Tuning ZrS2 (R-3m) to a chosen minimum direct gap by varying the biaxial strain in the (0001) plane

We want to find the biaxial strain in the (0001) plane that brings the minimum direct gap of ZrS2 (R-3m) to 1.380 eV, give or take 0.007 eV, using LDA (VWN) in FLEUR. The crystal structures were relaxed beforehand with r2SCAN+D3(BJ). Runs can be done at -1, -0.5, 0, +0.5 and +1 %, but not at any setting in between or beyond.

A first calculation at -1 % yields 1.449 eV. Starting at one end of the range gave a value above what we want. From here the search can only go one way, so we try -0.5 %. The result is 1.412 eV.

A linear estimate from the last two runs points to about -0.07 %. We use 0 %, the nearest setting we can run, and obtain 1.377 eV. This result is close enough, so no further runs are needed.